We want to find the shear strain between [001] and [100] at which Al5Ni2Cu3 (P4/mmm) has a mean nearest-neighbour distance of 2.514 Å, give or take 0.002 Å. To get there we run PET-OMat-S calculations in UPET 0.3.1. The settings we can run are 0, +1.5, +3 and +4.5 %, and those are the only ones available to us.

Starting at 0 %, we get 2.527 Å. Starting at the edge of the available settings gave a value above what we want. Nothing lies past that edge, so the search can only continue inward, with +3 %. That run gives 2.503 Å. A straight line through the two most recent points crosses the target at about +1.6 %. Running at the nearest setting, +1.5 %, gives 2.515 Å. That is within the tolerance, and the search stops after three runs.

To keep track, this is the full list of runs, in the order they were done.

```
strain (%),mean nearest-neighbour distance (Å)
0,2.527
3,2.503
1.5,2.515
```